### Picking one of the crystals that contain barium by its mean nearest-neighbour distance

Question: which of these 11 crystals that contain barium reaches a mean nearest-neighbour distance of 2.99 Å, within 0.05 Å? We answer it with PET-OMat-S in UPET, one candidate per run.

Below is the mean atomic mass of each candidate. These values are already known.

```
candidate            mean atomic mass (u)
Ba2LaTaO6 (C2/m)                     69.1
BaH2 (Pnma)                          46.4
BaFeAuAs2 (I-4m2)                   108.0
BaZn (CsCl type)                    101.4
Cs8BaPbBr12 (R-3)                   107.6
BaAg5 (P6/mmm)                      112.8
Ba4Br6O (P6_3mc)                     95.0
BaSi2 (P4_132)                       64.5
BaTi3O6 (P4/mmm)                     37.7
Ba3ZrTi2O9 (P4/mmm)                  49.5
BaAlGe (I4_1md)                      79.0
```

This rule holds for crystals that contain barium in earlier results: if the mean atomic mass is higher, the mean nearest-neighbour distance is mostly larger too. It guides the search. The first candidate is BaH2. The calculation gives 2.68 Å. Too low. We move to a higher mean atomic mass and choose BaSi2, whose mean atomic mass is 64.5 u. The result is 2.78 Å. A straight line through the last two results reaches the target at a mean atomic mass of about 102.5 u. The nearest remaining candidate is BaZn, with 101.4 u. We get 3.57 Å. A straight line through the last two results puts the target at a mean atomic mass of about 74.3 u. Of the crystals left, BaAlGe comes nearest, with 79.0 u. It gives 2.86 Å. The result is too low, so we go to a higher mean atomic mass. The next candidate is Ba4Br6O (mean atomic mass 95.0 u). We get 2.99 Å. The search ends here, after five runs. This is the crystal we looked for.